**Searching crystals of space group P4/nmm for a wanted minimum direct gap**

Among 12 crystals of space group P4/nmm, I searched for one with a minimum direct gap of 5.7 eV, to within 0.2 eV, calculating candidates one by one with WC in FLEUR MaX-R8.1. Before these calculations I relaxed the structures with PBE. The mean atomic mass is already known for every candidate and is listed below.

```
candidate  mean atomic mass (u)
SrBrF                        62
PbClF                        87
PbIBr                       138
SnIBr                       109
LaCuSeO                      74
BaClF                        64
SrClF                        47
CaClF                        32
LaClO                        63
SnBrCl                       78
SrIBr                        98
SrIF                         78
```

For crystals of space group P4/nmm, earlier results suggest that the minimum direct gap is mostly smaller when the mean atomic mass is higher. I pick the next candidate with this in mind.

For SnBrCl, the first candidate, I get 2.6 eV. To bring the value up I go to a lower mean atomic mass: SrClF at 47 u gives 5.8 eV. This crystal meets the target within the tolerance, and I stopped after two runs.